Using PET-MAD-S 1.6 in UPET, I looked for the biaxial strain in the (100) plane at which the density of Si5Sn (C2/m) equals 3.28 g/cm³ to within 0.01 g/cm³. The settings available to me were limited to -3, -1.5, 0, +1.5 and +3 %.

The first calculation, at 0 %, comes out at 3.21 g/cm³. So far the value was too low. It is well established that stretching a crystal usually lowers its density, so the next setting to try was -3 %, and it gave 3.35 g/cm³. The linear estimate from the last two runs is about -1.5 %. The nearest setting I can use is -1.5 %, which gives 3.28 g/cm³. At -1.5 %, the result of 3.28 g/cm³ is close enough to 3.28 g/cm³. It took three runs.

I have gathered all of these runs in the table that follows, listed in the order I ran them.

| strain (%) | density (g/cm³) |
|---|---|
| 0 | 3.21 |
| -3 | 3.35 |
| -1.5 | 3.28 |